### Matching a wanted band gap within crystals that contain gallium

Here 10 crystals that contain gallium are checked one at a time for a band gap of 2.575 eV, to within 0.080 eV, using HSE06@PBE in GPAW 26.7.0. Relaxation of the structures was done separately, with PBE. The candidates and their known mean atomic mass are as follows.

```
candidate	structure	mean atomic mass (u)
TaGaO4	Pmc2_1	52.44
GaN	zinc blende	41.87
Al3Ga2InP6	Cm	43.42
Mg2AlGaIn2O8	Pm	35.92
Ga3In5O12	P1	48.76
Zn6Al3GaO12	Cm	33.41
AlGa3As3P	Amm2	61.49
GaP	zinc blende	50.35
AlGa3In2P6	Cm	54.30
Ga3InO6	Pc	42.00
```

In earlier results for crystals that contain gallium, the band gap was mostly smaller where the mean atomic mass was higher. This helps decide which candidate to try. The first candidate is AlGa3In2P6. Its band gap comes out at 1.785 eV. That is below the target. A crystal with a lower mean atomic mass should help, so Ga3In5O12 (48.76 u) is next, giving 2.565 eV. This is the one. No further candidates are needed.